At which share of Cd replaced by Ga the lattice parameter c of CdTe (wurtzite) comes to 7.470 Å, within 0.004 Å, is settled here by calculations with PBEsol in VASP 6.6.1. Within this work, runs are possible at 0, 5.56, 12.5 and 25 % and at no other settings.

At 0 %, the first run yields 7.520 Å. A value that is too high at an end of the range leaves just one direction to go. So the search moves to 12.5 %. This run gives 7.461 Å. Since the results at 0 % and 12.5 % bracket the target, 5.56 % is tried next and gives 7.480 Å. Neither of the adjacent settings 5.56 % and 12.5 % meets the tolerance, although the target of 7.470 Å lies between their results. The closest result belongs to 12.5 %, with 7.461 Å. A linear estimate between the two puts the crossing at roughly 9.2 %.